The maximum zone-centre phonon frequency without LO shift of crystals with the spinel structure and the search for a target value

Here 16 crystals with the spinel structure are screened for a maximum zone-centre phonon frequency without LO shift of 681 cm⁻¹, within 20 cm⁻¹. The maximum zone-centre phonon frequency without LO shift of each candidate is computed separately with PBE in VASP. Earlier calculations provide the bulk modulus of the candidates. The following table summarises them.

| candidate | bulk modulus (GPa) |
|---|---|
| Sc2CdO4 | 139.9 |
| HgAl2Se4 | 62.0 |
| Sc2ZnO4 | 147.8 |
| CaLu2S4 | 61.1 |
| Ga2CdO4 | 154.2 |
| In2CdO4 | 126.5 |
| ZnAl2Se4 | 67.1 |
| CdAl2O4 | 174.0 |
| Y2CdSe4 | 51.8 |
| ZnAl2O4 | 188.6 |
| La2CdS4 | 53.1 |
| Mg2SnO4 | 141.5 |
| Mg2ZrO4 | 142.1 |
| ZnIn2O4 | 134.9 |
| Lu2ZnS4 | 70.1 |
| Al2CdSe4 | 63.4 |

Earlier results for crystals with the spinel structure show that those with a higher bulk modulus mostly have a higher maximum zone-centre phonon frequency without LO shift. This guides the choice of candidates. The search starts with Lu2ZnS4, which gives 338 cm⁻¹. Since the result is too low, Ga2CdO4 is chosen next for its higher bulk modulus of 154.2 GPa. It yields 669 cm⁻¹. This value is within the tolerance. The search thus ends after two runs with this crystal.